For Sn4TeSe2S (Pmm2), the biaxial strain in the (001) plane is varied until the strain normal to the plane equals -0.781 % within 0.100 %. All runs use PBEsol in VASP 6.6.1. Runs can be performed at the following settings only: -2, -1, +1 and +2 %.

First, +2 % is tried, giving -1.431 %.

So far the result is too low. It is known that a crystal that is stretched in a plane usually gets thinner across it. The next setting was therefore -1 %, which gave 0.772 %.

The last two runs, joined by a straight line, point to about +1.1 %. At +1 %, the nearest available, -0.724 % is obtained.

This is close enough to the target. The search was completed in three runs.